Search among crystals that contain arsenic for a target maximum zone-centre phonon frequency without LO shift

We searched 11 crystals that contain arsenic for one with a maximum zone-centre phonon frequency without LO shift of 338.75 cm⁻¹ (within 30.00 cm⁻¹). Candidates were calculated one after another with PBEsol in the unnamed code.

Each candidate's mean nearest-neighbour distance had been calculated earlier. These values are given below.

\begin{tabular}{lr}
\hline
candidate & mean nearest-neighbour distance (Å) \\
\hline
Al3AsP2 (P-4m2) & 2.389 \\
ScPd7As2 (I4/mmm) & 2.552 \\
Ga7As6P (R3m) & 2.428 \\
Ca4As2S (P3m1) & 2.725 \\
NiAsP (Pca2\_1) & 2.273 \\
AlB5As2P4 (P3m1) & 1.961 \\
Al2Ga4As3P3 (Pm) & 2.380 \\
Ga2In2Bi3As (Pmm2) & 2.705 \\
Ba2Ag2AsP (P-6m2) & 2.862 \\
Ca2AsH3O6 (P-62m) & 1.451 \\
Rb4CdAsP (R3m) & 3.009 \\
\hline
\end{tabular}

Among crystals that contain arsenic, a larger mean nearest-neighbour distance had mostly gone with a lower maximum zone-centre phonon frequency without LO shift in earlier results, and we chose candidates accordingly.

First calculated was Ga2In2Bi3As, with a maximum zone-centre phonon frequency without LO shift of 200.48 cm⁻¹. Since the result was too low, we chose ScPd7As2, with a smaller mean nearest-neighbour distance (2.552 Å). Its result was 239.21 cm⁻¹. A straight line through the last two results put the target at a mean nearest-neighbour distance of about 2.159 Å. The nearest remaining candidate was NiAsP (2.273 Å), which gave 382.10 cm⁻¹. Joining the last two results by a straight line gave a mean nearest-neighbour distance of about 2.358 Å. We took Al2Ga4As3P3, the nearest remaining candidate at 2.380 Å, and got 419.24 cm⁻¹. Al2Ga4As3P3 did not follow the rule of thumb: its result lay further from the target. The mean nearest-neighbour distance was not all that mattered, so we kept going. Since the result was too high, we chose Ga7As6P, with a larger mean nearest-neighbour distance (2.428 Å). Its result was 358.77 cm⁻¹. The target was met by Ga7As6P at 358.77 cm⁻¹.